An effective hole mass of 0.25 mₑ, within 0.03 mₑ, is the target of this search among 14 crystals of space group Pmm2. For each candidate, the effective hole mass is obtained from a separate PBEsol calculation in GPAW 26.7.0.

Values of minimum direct gap from earlier calculations are given for each candidate in the following table.

```
candidate,minimum direct gap (eV)
SrCaAsI,1.0
MgZnTeSe,1.2
SrTiSeO2,1.2
Si7Ge,0.5
ZnHgPI,1.2
ZnCdSeS,0.9
Cd8Te7Se,0.5
Si3PbC4,1.1
Nb2O5,2.1
BaTi2PbO6,2.1
Al5InAs4P2,1.3
SrHf2SnO6,3.0
Si3SnC4,1.2
BeCdSeS,1.5
```

Among crystals of space group Pmm2, earlier results show that the effective hole mass is mostly larger where the minimum direct gap is larger. The candidates are chosen with this in mind.

A first calculation is made for SrTiSeO2, yielding 0.33 mₑ. This result is above the target, so a crystal with a smaller minimum direct gap is taken next: SrCaAsI, whose minimum direct gap is 1.0 eV. It gives 0.86 mₑ. The calculation of SrCaAsI does not follow the rule of thumb, as the result moved away from the target. Other factors besides the minimum direct gap are thus involved, and the search continues. A smaller minimum direct gap is sought in the next candidate because the last result lies above the target. This leads to Si7Ge, with 0.5 eV, which gives 0.20 mₑ. This result is below the target, so a crystal with a larger minimum direct gap is taken next: ZnCdSeS, whose minimum direct gap is 0.9 eV. It gives 0.23 mₑ. With this result inside the tolerance, the crystal is identified as the one sought, after four runs.